At which share of As replaced by P does the band gap of AlAsO4 (P3_121) come to 6.371 eV, within 0.090 eV? We answer this with HSEsol calculations in VASP 6.6.1. A relaxation with PBEsol precedes these calculations and fixes the structures. Runs are available at 0, 33.3, 66.7 and 100 % and at no other setting.

Our first run uses 33.3 % and returns 5.992 eV.

This is too low, and one run does not show which way to go, so we try 0 % next. It gives 5.779 eV.

The last two runs define a straight line that hits the target at about 93 %. We calculate at the nearest available setting, 100 %, which gives 7.510 eV.

The runs at 33.3 % and 100 % enclose the target. We choose 66.7 % in between and obtain 6.368 eV.

This falls inside the tolerance, and no further run is needed.